### Screening films that contain lithium by electron affinity

We search 13 films that contain lithium for one with an electron affinity of 0.849 eV, within 0.100 eV. Each candidate is calculated in turn with HSE06@PBE in GPAW 26.7.0. We took the structures as relaxed with r2SCAN and did not relax them again. The table below lists the band gap of each candidate, taken from earlier calculations.

<table>
<tr><th>candidate</th><th>crystal structure</th><th>film</th><th>band gap (eV)</th></tr>
<tr><td>Li2HCl(11-20)</td><td>R-3m</td><td>5.0 Å</td><td>4.37</td></tr>
<tr><td>Li2GePbS4(100)</td><td>I-42m</td><td>13.0 Å</td><td>2.78</td></tr>
<tr><td>LiHC2O2(010)</td><td>P-1</td><td>14.1 Å</td><td>4.49</td></tr>
<tr><td>Li2S(11-20)</td><td>P6_3/mmc</td><td>7.8 Å</td><td>4.25</td></tr>
<tr><td>LiGaO2(100)</td><td>Pna2_1</td><td>8.1 Å</td><td>3.67</td></tr>
<tr><td>Li2O(111)</td><td>antifluorite</td><td>10.5 Å</td><td>4.27</td></tr>
<tr><td>CaLi2SiO4(100)</td><td>I-42m</td><td>5.0 Å</td><td>5.20</td></tr>
<tr><td>LiC(100)</td><td>Immm</td><td>10.9 Å</td><td>4.64</td></tr>
<tr><td>LiF(110)</td><td>rock salt</td><td>12.9 Å</td><td>8.05</td></tr>
<tr><td>Li9Bi2Sb(001)</td><td>Immm</td><td>7.0 Å</td><td>1.03</td></tr>
<tr><td>Li3AlGa2Se3S3(010)</td><td>Cm</td><td>16.5 Å</td><td>2.00</td></tr>
<tr><td>CaLiN(010)</td><td>Pnma</td><td>7.3 Å</td><td>1.66</td></tr>
<tr><td>LiNbO3(11-20)</td><td>R3c</td><td>5.1 Å</td><td>5.51</td></tr>
</table>

Among films that contain lithium, a larger band gap has in earlier results mostly gone with a smaller electron affinity, and we use this to pick the next candidate.

The search begins with CaLiN(010). Its calculated electron affinity is 2.122 eV. The result is above the target. Next is LiGaO2(100), with a larger band gap of 3.67 eV, which gives 3.327 eV. This goes against the rule of thumb, since LiGaO2(100) moved away from the target. The band gap is clearly not the only factor, and the search goes on. Since the value is too high, we move to LiF(110), which has a larger band gap (8.05 eV). The result is 0.912 eV. This crystal meets the target of 0.849 eV, so the search stops after three runs.